The question is which biaxial strain in the (100) plane brings the volume per atom of In4Se3S (Cm) to 28.33 Å³, within 0.10 Å³. It is answered with PBE+D3(BJ) in SIESTA. Values are available at -3, -1.5, 0, +1.5 and +3 %. Other settings have no entries.

We start at 0 %. This gives 28.90 Å³. So far the result is too high. We know that stretching a crystal usually gives it more volume. This points to -1.5 %, which gives 28.39 Å³. This matches the target of 28.33 Å³ within the tolerance. The search stops after two runs.